For ScAl6GaN8 (C2/m), the biaxial strain in the (100) plane is sought that gives a band gap of 2.59 eV to within 0.01 eV. Each setting is evaluated with AM05 in SIESTA. Structural relaxation preceded the calculations and was carried out with PBEsol. Calculations are available only at -1.5, -0.75, 0, +0.75 and +1.5 %, so the question can be answered only for these settings.

The search begins at 0 %, where the result is 2.53 eV. A second run at +0.75 % serves to find the direction, as the first value is too low. This run yields 2.56 eV. From a straight line through the latest two points, the target is expected at about +1.50 %. The next run therefore uses +1.5 %, the closest available setting, and yields 2.59 eV. Since the target of 2.59 eV is met within the tolerance, the search stops here.